# Band gap as a criterion for choosing among crystals of space group P3m1 that contain sulfur

Calculations with LDA in Quantum ESPRESSO are made, one candidate after another, to find which of 13 crystals of space group P3m1 that contain sulfur reaches a band gap of 0.965 eV within 0.070 eV. Structural relaxation preceded these calculations and was carried out with PBE.

Known in advance for all candidates is the mean atomic mass, as listed here:

```
candidate,mean atomic mass (u)
NaNiCuS2,42
MgCdSeS,62
ZnHg2S3,94
CdPbS2,96
MgCdTeS,74
ZnS,49
Cd2TeS,96
ZnSn2S3,66
Hg2SeS,128
CaZnCdS3,52
Mg2ZnS3,35
Cd2SeS,84
CdZnS2,60
```

Among crystals of space group P3m1 that contain sulfur, a higher mean atomic mass has generally gone together with a smaller band gap in earlier results, and the search makes use of this.

Starting with Cd2SeS, one obtains a band gap of 0.384 eV. Since the value is too low, MgCdSeS is calculated next, its mean atomic mass (62 u) being lower. The result is 1.355 eV. According to a linear estimate, a mean atomic mass of approximately 71 u should meet the target. The nearest of the remaining crystals is MgCdTeS, whose mean atomic mass is 74 u, and the calculation gives 0.392 eV. The last two results, joined by a straight line, suggest a mean atomic mass of about 67 u. Among the candidates not yet calculated, ZnSn2S3 (66 u) is closest. It gives 0.955 eV. This value agrees with the target of 0.965 eV within the tolerance, so this crystal is the one sought.